# Selecting from crystals that contain magnesium by minimum direct gap

This search covers 12 crystals that contain magnesium. We seek a minimum direct gap of 2.4 eV within 0.2 eV. Each candidate is calculated in turn with PBE in Quantum ESPRESSO 7.5. We used structures relaxed with LDA.

Below, each candidate appears with its known mean atomic mass.

```
candidate    structure  mean atomic mass (u)
MgCdTe2           P3m1                  98.0
MgO          rock salt                  20.2
MgZn4CdS6          R3m                  49.2
MgSiN2             R3m                  20.1
MgZnSi2O6           R3                  24.2
Mg2CdHg2Te5      I-4m2                 120.0
MgZnSn2O6           R3                  42.3
MgZnGe2O6           R3                  33.1
MgHf2ZnO6           R3                  54.3
Mg2CdHg2S5       I-4m2                  72.2
MgZnSe2         P6_3mc                  61.9
MgF2            rutile                  20.8
```

For crystals that contain magnesium, mean atomic mass and minimum direct gap mostly move in opposite directions in earlier results. A higher mean atomic mass therefore suggests a smaller minimum direct gap.

First, MgZn4CdS6: the minimum direct gap is 1.8 eV. Since this is too low, a crystal with a lower mean atomic mass is taken next: MgZnSn2O6, with a mean atomic mass of 42.3 u, which gives 2.3 eV. This crystal is the one sought, and the search stops.